We search 16 crystals of three elements for a Debye temperature of 303.8 K, within 20.0 K. One candidate is calculated at a time, with SevenNet-0+D3(BJ) in SevenNet 0.13.0.

The table lists the mean nearest-neighbour distance of each candidate from earlier calculations.

```
candidate         structure  mean nearest-neighbour distance (Å)
Al2SnO4                Ama2                               1.8188
LiInO2             P4_12_12                               1.9725
HfSi6C7                 R3m                               1.8921
ScAlO3                  R3c                               1.9140
SnSiO4                F-43m                               1.6666
Al4SbAs3                 Cm                               2.4682
YAlO3      cubic perovskite                               1.9983
HfPdGe         half-Heusler                               2.6269
LuSbO4             P2_12_12                               2.0133
SrTeO3               P2_1/m                               2.0387
ScIn3O6                  R3                               2.1165
Al2SbAs                Pmm2                               2.5261
AlInO3                   Cm                               1.9021
TiNiSn         half-Heusler                               2.5429
ZnSnN2               P2_1/c                               2.0374
Al2InSb3               Imm2                               2.6919
```

In earlier results for crystals of three elements, the mean nearest-neighbour distance and the Debye temperature mostly move in opposite directions. A larger mean nearest-neighbour distance points to a lower Debye temperature. This guides the search. First we calculate Al2InSb3. The Debye temperature is 186.2 K. This is too low. So a crystal with a smaller mean nearest-neighbour distance is next: Al4SbAs3, with 2.4682 Å. It gives 304.1 K. The search is complete. This is the crystal it was looking for.